This search covers 13 crystals of three elements. The goal is a minimum direct gap of 1.89 eV, within 0.10 eV. Candidates are calculated one at a time with mBJ in VASP 6.6.1. The crystal structures were relaxed beforehand with PBE.

Each candidate comes with a known mean atomic mass. Here are the values.

| candidate | structure | mean atomic mass (u) |
|---|---|---|
| Sc3AlO6 | R3 | 25.78 |
| AlAuO2 | P6_3/mmc | 63.99 |
| Si2PbC3 | Imm2 | 49.90 |
| V2Zn2O7 | C2/m | 31.33 |
| Na2ZnO2 | P2_1/c | 28.67 |
| Al4As3P | I-42m | 45.46 |
| Sr4As2O | I4/mmm | 73.76 |
| HfSn3O8 | P-4m2 | 55.22 |
| Li6ZnO4 | P4_2/nmc | 15.55 |
| Si6SnC7 | I-4m2 | 26.52 |
| MgTiO3 | Pnma | 24.03 |
| Na2WO4 | spinel | 41.97 |
| ZrGeO3 | P4mm | 42.37 |

Earlier data on crystals of three elements help here. In these, the minimum direct gap is mostly smaller where the mean atomic mass is higher. This tells us which candidate to try.

The first candidate is AlAuO2. Its minimum direct gap comes out as 2.76 eV.

The last result is too high. We therefore try Sr4As2O, whose mean atomic mass of 73.76 u is higher. This gives 1.90 eV.

The tolerance is met. We have found the crystal we were looking for.